The question: at which biaxial strain in the (110) plane does the minimum direct gap of Mg2NF (I4_1/amd) reach 1.918 eV, within 0.010 eV? Calculations with PBEsol in SIESTA answer it. Only the settings -2, -1, 0, +1 and +2 % are open to us.

The first run, at 0 %, gives 2.033 eV. Too high so far. We cannot yet tell which way to move. The second run, at -2 %, yields 2.136 eV.

By a linear estimate, the target lies at about +2.2 %. The nearest setting available is +2 %, which yields 1.919 eV. That result is close enough to the target of 1.918 eV. The search stops here.